Reaching a target formation energy in MgZn3Te4 (I-42m) by adjusting the share of Zn replaced by Hg

We want to find the share of Zn replaced by Hg at which MgZn3Te4 (I-42m) has a formation energy of -0.3256 eV/atom, give or take 0.0090 eV/atom. To find it, we run PBEsol calculations in GPAW 26.7.0. The available settings are limited to 0, 33.3, 66.7 and 100 %.

We start at 0 % and get -0.4947 eV/atom.
The value from the first run, made at one end of the range of settings, is too low. The remaining candidates all lie on one side of it. Taking 66.7 % next, we get -0.3801 eV/atom.
Drawing a straight line through the last two results, we expect the target near 98 %. We take the closest available setting, 100 %, and get -0.3238 eV/atom.
The result is close enough to the target, so we are done after three runs.